Hunting for a particular band gap among crystals of space group P-43m

We look for a crystal with a band gap of 4.2 eV, within 0.2 eV, among 16 crystals of space group P-43m, calculating one candidate after another with PBEsol in FLEUR. Before any of these values were calculated, the structures were relaxed using PBE.

What we do know beforehand is the mean atomic mass of every candidate, as follows.

| candidate | mean atomic mass (u) |
|---|---|
| GaAl3As4 | 56.3 |
| B4SbAs3 | 48.7 |
| NbCu3S4 | 51.5 |
| Al3InAs4 | 61.9 |
| MgCu3O4 | 34.9 |
| Al4As3P | 45.5 |
| SiGe7 | 67.1 |
| CdHg3S4 | 105.3 |
| AlGa3P4 | 45.0 |
| NaLi7O4 | 11.3 |
| In4Sb3As | 112.4 |
| Si3Sn5 | 84.7 |
| Al3InN4 | 31.5 |
| AlIn3P4 | 61.9 |
| Al3BN4 | 18.5 |
| Na3LiBr4 | 49.4 |

For crystals of space group P-43m, past results indicate that the mean atomic mass and the band gap tend to move in opposite directions. A higher mean atomic mass therefore points to a smaller band gap, which informs the next choice.

First up is Al3InAs4: its band gap comes out at 1.1 eV. Too low, so we turn to a lower mean atomic mass, choosing NaLi7O4 (11.3 u), which gives 4.3 eV. With that result, the search has found its crystal, after two runs.